The task is to find, among 9 crystals that contain germanium, one with a mean nearest-neighbour distance of 2.9612 Å within 0.0300 Å. Candidates are calculated one after another using SevenNet-l3i5 in SevenNet 0.13.0.

The table below lists the mean atomic mass of each candidate, which is already known.

| candidate | structure | mean atomic mass (u) |
|---|---|---|
| Pd2Ge | P6_3/mmc | 95.16 |
| Sc2ZnGeN4 | P-6m2 | 35.49 |
| HfSiGeSnO8 | Pmmm | 43.83 |
| GeSnSe2 | P4/mmm | 87.32 |
| Zr2GeO6 | I4/mmm | 39.01 |
| TaW3Si6Ge2 | C2/m | 87.19 |
| GeSnO4 | P2_1/c | 42.56 |
| CeFeCoGe2 | I-4m2 | 80.03 |
| GeSn3O8 | I-42m | 46.40 |

Among crystals that contain germanium, a higher mean atomic mass has mostly gone with a larger mean nearest-neighbour distance in earlier results. This helps us decide which candidate to try.

The search begins with Zr2GeO6, for which the result is 2.1762 Å.

Too low. A higher mean atomic mass should help, so GeSnSe2 is next, with a mean atomic mass of 87.32 u. It gives 2.9437 Å.

As this falls within the tolerance, the search ends with this crystal, after two runs in total.